**Matching a required electron affinity within films that contain silicon**

This memo records a search among 10 films that contain silicon for an electron affinity of 3.468 eV within 0.060 eV, calculating one candidate at a time with PBE in VASP. Band gap for each candidate, from earlier calculations:

```
candidate          crystal structure                    film  band gap (eV)
SiGe3(11-20)                    P3m1        10.0 Å, H-capped          1.122
Si2Ge5C3(11-20)                  R3m                   6.9 Å          0.213
SiGe2(001)                      Cmcm        16.4 Å, H-capped          0.271
Si3GeC2(100)                    Imm2                   8.1 Å          0.256
Y2Si2O7(110)                       –  11 Å, O at the surface          4.212
Si3Ge2C(100)                    Imm2                   3.6 Å          0.818
Zn3Si2GeN6(10-10)               P31m                   9.4 Å          0.699
Si3Ge5C2(010)                     Cm                   7.3 Å          0.331
Si2PbC3(100)                    Imm2                   9.8 Å          0.192
Si2GeC(010)                       Cm                   6.9 Å          0.327
```

For films that contain silicon, earlier results show that those with a larger band gap mostly have a smaller electron affinity. The next candidate is chosen on this basis. Starting with Si3Ge5C2(010), the calculated electron affinity is 4.480 eV. The result is above the target, so the next candidate has a larger band gap: SiGe3(11-20), at 1.122 eV. It gives 3.446 eV. This crystal is the one sought. The search is complete.